The task is to find, among 13 crystals that contain magnesium, a crystal with a minimum direct gap of 3.91 eV give or take 0.20 eV. We work through the candidates one by one, using r2SCAN in the unnamed code.

The table below gives the mean nearest-neighbour distance for each candidate, taken from earlier calculations.

| candidate | mean nearest-neighbour distance (Å) |
|---|---|
| Mg2Zn3Te3Se2 (R3m) | 2.6026 |
| Mg2SeS (R3m) | 2.4833 |
| MgHgTe2 (P3m1) | 2.8151 |
| MgGeO3 (Cmcm) | 1.9288 |
| Mg2Nb2O7 (C2/m) | 1.8870 |
| MgZrO3 (R-3) | 2.0399 |
| Mg2SiGeO6 (R3) | 1.8468 |
| Mg2ZrHfO6 (Fm-3m) | 2.1986 |
| Mg2BiSb3O12 (Cmm2) | 1.9974 |
| Mg3P2 (Pn-3m) | 2.5945 |
| MgH2SeO5 (C2/c) | 1.4650 |
| Mg2ZnCd2HgTe6 (C2) | 2.7504 |
| Mg2ZnCdO4 (P4/mmm) | 2.1979 |

Among crystals that contain magnesium, a larger mean nearest-neighbour distance usually goes with a smaller minimum direct gap, according to earlier results. This helps us decide which candidate to try next. First up is MgH2SeO5. Its minimum direct gap is 4.56 eV. We are too high, which points to a crystal with a larger mean nearest-neighbour distance. With 1.8468 Å, Mg2SiGeO6 fits, and it gives 5.78 eV. With Mg2SiGeO6 we ended up further from the target, contrary to the rule of thumb. Clearly mean nearest-neighbour distance does not decide everything, and we continue. We are too high, which points to a crystal with a larger mean nearest-neighbour distance. With 2.1986 Å, Mg2ZrHfO6 fits, and it gives 1.50 eV. A linear estimate from the last two results suggests a mean nearest-neighbour distance of roughly 2.0005 Å. Mg2BiSb3O12, with 1.9974 Å, is the nearest candidate left, and its result is 1.16 eV. Mg2BiSb3O12 did not behave as the rule of thumb suggested: its result moved away from the target. So the mean nearest-neighbour distance is not the whole story, and we keep searching. We are too low, which points to a crystal with a smaller mean nearest-neighbour distance. With 1.8870 Å, Mg2Nb2O7 fits, and it gives 4.04 eV. This is the crystal we were looking for.